Finding the right biaxial strain in the (001) plane for the volume per atom of ZnGa2Se4 (I-4)

Our aim was to tune the biaxial strain in the (001) plane until the volume per atom of ZnGa2Se4 (I-4) came within 0.050 Å³ of 25.193 Å³. All runs were done in VASP with PBE. The calculations could be done at 0, +1, +2 and +3 % only.

The run at 0 % comes out at 25.060 Å³.

So far the value is too low. We know that stretching a crystal usually gives it more volume, so the next step was +2 %, which gave 25.580 Å³.

With the target between the values at 0 % and +2 %, the obvious next step is +1 %, which lies in between: 25.325 Å³.

So the search ends without a match. The results for the neighbouring settings 0 % and +1 % bracket 25.193 Å³, but both are outside the tolerance. We report +1 %, which is closest with 25.325 Å³. A straight-line estimate between the two gives about +0.5 %.